### A search through crystals that contain vanadium for a wanted value of elastic constant C13

Among 15 crystals that contain vanadium, one with an elastic constant C13 of 34.0 GPa, within 7.0 GPa, is to be found. Candidates are calculated one by one with MACE-MPA-0 in MACE. For each candidate, the formation energy is available from earlier calculations, as listed here.

\begin{tabular}{lrr}
\hline
candidate & structure & formation energy (eV/atom) \\
\hline
Ta2VSiC2 & I4mm & -0.33 \\
VAlC2 & P3m1 & 0.05 \\
NbVCN & P3m1 & -0.53 \\
VCoNiSi3 & R3m & -0.38 \\
TiVGe & P-62m & -0.38 \\
Ti3V3Si2Ge & P-62m & -0.57 \\
NbVSiC & P4/mmm & -0.05 \\
Hf2V2WC5 & R-3m & -0.52 \\
Ta2VN3 & P-62m & -0.97 \\
V7Co & I4/mmm & -0.07 \\
VFe2N3 & P3m1 & -0.37 \\
V4MoN5 & R-3m & -0.87 \\
V4ZnC3 & P6\_3/mmc & -0.47 \\
HfTiV2Si4 & R3m & -0.36 \\
V7Cu & I4/mmm & 0.04 \\
\hline
\end{tabular}

For crystals that contain vanadium, earlier results suggest that the elastic constant C13 tends to be lower when the formation energy is higher. We let this guide the search.

For the first candidate, TiVGe, we obtain an elastic constant C13 of 116.9 GPa.

This is too high, so we turn to a crystal with a higher formation energy: NbVSiC, with -0.05 eV/atom. It gives 36.0 GPa.

The result fits the target of 34.0 GPa, so this is the crystal we wanted. In all, the search took two runs.